The aim is to identify, among 10 crystals of four elements, a crystal whose bulk modulus is 47 GPa to within 6 GPa. Candidates are calculated one after another with PBE using VASP.

Values of volume per atom from earlier calculations are available for all candidates and are shown here.

```
candidate   structure  volume per atom (Å³)
Sr2HfPbO6      P4/mmm                  14.9
SrLi3AlTe4      P-43m                  31.9
K6IBrO2        P4/mmm                  30.3
AlInCu2O4       P-3m1                  12.2
TiTl2As2S6        P-3                  25.5
LiMgOs2O6         R32                  10.5
NaLaTi2O6       Fm-3m                  11.9
MgCdSeS          P3m1                  26.4
Ba2YbSbO6       Fm-3m                  15.1
Ba2TiSnO6       Fm-3m                  13.9
```

The search draws on a tendency seen in earlier results for crystals of four elements, where those with a larger volume per atom mostly have a lower bulk modulus. Calculated first, Sr2HfPbO6 has a bulk modulus of 136 GPa. The value is above the target. Next comes a crystal with a larger volume per atom: MgCdSeS, at 26.4 Å³. Its result is 49 GPa. The result is close enough to 47 GPa, so this is the crystal that was looked for. The search took two runs.